## Search over biaxial strain in the (111) plane for a chosen strain normal to the plane of CuI (zinc blende)

Search over biaxial strain in the (111) plane for CuI (zinc blende): the strain normal to the plane should come to 0.7 % within 0.2 %. Calculations: PBE, SIESTA. Only the settings -2, -1, +1 and +2 % are open for runs.

At +2 % the calculation gives -1.6 %.
The value so far is too low. Since a crystal that is stretched in a plane usually gets thinner across it, the next setting is +1 %, which gives -0.8 %.
Drawing a straight line through the last two results gives about -0.9 %. -1 % is the nearest setting and yields 0.8 %.
That is near enough to 0.7 %, so the search ends after three runs.

Runs, in the order made:

```
strain (%)	normal strain (%)
2	-1.6
1	-0.8
-1	0.8
```